**Adjusting the pressure to reach a wanted band gap in Sr2ZrTiO6 (I4/m)**

Problem: at which pressure does the band gap of Sr2ZrTiO6 (I4/m) reach 2.76 eV, within 0.01 eV? We answer this with calculations using PW91 in FLEUR MaX-R8.1. All crystal structures had been optimized with PBEsol before the calculations. The calculations are limited to the settings 0, 1.5, 3 and 6 GPa.

At 0 GPa, the calculation gives 2.73 eV.

A first result below the target at the outermost setting leaves only one direction open. The search therefore turns to 1.5 GPa and finds 2.76 eV. The tolerance is met. The search took two runs.